## Share of S replaced by Se as a means of setting the lattice parameter c of Mo4Te5S3 (Cm)

Calculations with rev-vdW-DF2 in Quantum ESPRESSO are used to locate the share of S replaced by Se at which the lattice parameter c of Mo4Te5S3 (Cm) reaches 5.9821 Å to within 0.0050 Å. Runs are limited to 0, 33.3, 66.7 and 100 %, and no intermediate settings are available.

We begin at 33.3 %, which gives 5.9088 Å. Because this is below the target and one run cannot show the trend, a second run at 66.7 % is needed. It yields 5.9496 Å.

The last two results define a straight line that meets the target at about 93 %. At 100 %, the nearest setting available, the value is 5.9817 Å. The result is within the tolerance of the target value, so no further runs are needed.